### Identifying a crystal of suitable maximum zone-centre phonon frequency without LO shift among crystals of space group R3m

Among 17 crystals of space group R3m, the aim is to find one whose maximum zone-centre phonon frequency without LO shift equals 443.1 cm⁻¹ to within 20.0 cm⁻¹. Candidates are calculated one after another with SevenNet-l3i5 in SevenNet 0.13.0. For each candidate, the mean nearest-neighbour distance is known from earlier calculations and is given below.

| candidate | mean nearest-neighbour distance (Å) |
|---|---|
| Cs2PtI3Cl3 | 2.8091 |
| MgScGa3CdO8 | 2.0368 |
| ScInCd3O6 | 2.1818 |
| Si3Ge | 2.3834 |
| CuScO2 | 1.9980 |
| Ga5As2P3 | 2.3994 |
| Sc2CO | 2.0903 |
| Co2Ni2RuSi10 | 2.3154 |
| Zn3Cd2Te2S3 | 2.4806 |
| In2Pd3PCl | 2.4668 |
| ZrHfPb2O6 | 2.1301 |
| TaCrCN | 2.0639 |
| CaMg2HgS4 | 2.7032 |
| GaIn4As5 | 2.6233 |
| InCuO2 | 2.0803 |
| Hg7SeS6 | 2.6080 |
| TiNbSiC | 2.2908 |

Among crystals of space group R3m, a larger mean nearest-neighbour distance mostly goes with a smaller value of maximum zone-centre phonon frequency without LO shift, according to earlier results. The search makes use of this.

The first candidate is In2Pd3PCl, with a maximum zone-centre phonon frequency without LO shift of 388.1 cm⁻¹. To raise the value, the next candidate is Si3Ge, with a smaller mean nearest-neighbour distance of 2.3834 Å. Its result is 438.6 cm⁻¹. This crystal matches the target 443.1 cm⁻¹, so the search stops here after two runs.